We calculate the mean nearest-neighbour distance of 9 crystals that contain boron one by one with MACE-MPA-0 in MACE until one reaches 2.16 Å within 0.03 Å.

The mean atomic mass of each candidate is already known and appears in the following table.

| candidate | structure | mean atomic mass (u) |
|---|---|---|
| LaScB2Se6 | R-3 | 67.93 |
| LaRh3B2 | P6/mmm | 78.21 |
| AlIn2BSb4 | P-4m2 | 94.31 |
| Al2GaBP3N | Amm2 | 30.18 |
| GaIn2BTe6 | P-6m2 | 107.58 |
| CrMoB4 | P6/mmm | 31.86 |
| B6As2PN3 | P31m | 23.97 |
| FePtB | Cm | 87.25 |
| MnB | Pnma | 32.87 |

Earlier results for crystals that contain boron show that those with a higher mean atomic mass mostly have a larger mean nearest-neighbour distance. This guides the choice of candidates.

1. Our first calculation, for AlIn2BSb4, gives a mean nearest-neighbour distance of 2.62 Å.
2. This is too high, so we turn to a crystal with a lower mean atomic mass: MnB, with 32.87 u, which gives 1.95 Å.
3. Since the result is too low, the next candidate has a higher mean atomic mass. We choose LaScB2Se6 (67.93 u) and obtain 2.14 Å.

The result matches the target within the tolerance, which identifies this crystal as the one sought.